## Selection by elastic constant C11 among crystals of space group P3m1 that contain platinum

The 10 crystals of space group P3m1 that contain platinum are searched for an elastic constant C11 of 225 GPa, within 10 GPa, by calculating one candidate at a time with PBEsol in the unnamed plane-wave code. Earlier calculations give the following values of formation energy for the candidates:

| candidate | formation energy (eV/atom) |
|---|---|
| TiAl2Pt | −0.4308 |
| Pt2RhIr | 0.0326 |
| Al3NiPt | −0.7966 |
| Al2CuPt | −0.2644 |
| Cu3AgPt2 | −0.0590 |
| AlCuPt | −0.3447 |
| Al3CuPt | −0.6049 |
| CuPtIrRu | 0.0666 |
| Ti2AlPt | −0.4526 |
| AlCuPt2 | −0.3247 |

Among crystals of space group P3m1 that contain platinum, those with a higher formation energy have mostly had a higher elastic constant C11 in earlier results, and the choice of candidates follows this.

For Cu3AgPt2, the first candidate, the elastic constant C11 is 345 GPa.

To bring the value down, AlCuPt2 with a lower formation energy (−0.3247 eV/atom) is calculated next: 323 GPa.

This is too high, so a crystal with a lower formation energy comes next: Al3CuPt, with −0.6049 eV/atom. It gives 221 GPa.

With the result inside the tolerance of the target, this crystal is the one sought. The search took three runs.